I wanted to find the pressure at which GeBi2Te2S2 (I-4m2) has a change in volume per atom of -7.79 %, give or take 0.50 %, and used PBEsol in GPAW to get there. My runs are limited to 2, 4, 6 and 8 GPa, with nothing in between.

First I tried 4 GPa. That gives -6.60 %. This is above the target, but one run isn't enough to know where to go, so the second run was at 2 GPa, giving -3.60 %.

That moves the value the wrong way, so I went to 6 GPa instead. The result is -9.22 %. So the search ends without a match. The neighbours 4 GPa and 6 GPa straddle -7.79 %, and neither is close enough. I would report 4 GPa, which gave -6.60 %, and note that a linear estimate places the target near 4.9 GPa.